Selecting from films that contain germanium by electron affinity

Which of 13 films that contain germanium has an electron affinity of 3.2 eV, within 0.1 eV? The electron affinity is calculated for one candidate at a time with RPBE in VASP 6.6.1. The crystal structures had been relaxed beforehand with PBE.

For each candidate, the band gap has already been calculated. These values are as follows.

```
candidate        crystal structure              film  band gap (eV)
Si3Ge(010)                  P2_1/m   5.8 Å, H-capped           2.14
SiGeO4(001)                   P2/c             4.7 Å           3.62
GeTe(11-20)                    R3m            12.7 Å           0.68
SiGe2C3(010)                    Cm             9.6 Å           0.17
Si3GeSn2(100)                 Imm2   6.2 Å, H-capped           0.95
Si5Ge(100)                   I-4m2   7.8 Å, H-capped           1.27
SiGe5(11-20)                  P3m1   8.1 Å, H-capped           1.11
SiGe2C(11-20)                 P3m1             7.2 Å           0.24
BeGeAs2(11-20)                 R3m             7.7 Å           0.33
Ge2BiSbTe5(010)                 Cm            12.3 Å           0.71
Ge3Sn(11-20)                   R3m  12.7 Å, H-capped           0.27
Si2GeC(100)                 Pmn2_1             8.6 Å           0.40
SiGe(110)              zinc blende   7.9 Å, H-capped           1.34
```

For films that contain germanium, previous results indicate that the electron affinity is mostly smaller where the band gap is larger. The choice of candidates is guided accordingly. For the first candidate, Ge2BiSbTe5(010), the electron affinity comes out as 3.9 eV. The value lies above the target. Moving to a larger band gap, the next choice is Si3Ge(010) (band gap: 2.14 eV), with the result 3.0 eV. The result is too low, so a crystal with a smaller band gap is taken next: SiGe(110), with a band gap of 1.34 eV. It gives 3.2 eV. This is the crystal that was sought, and the search ends here.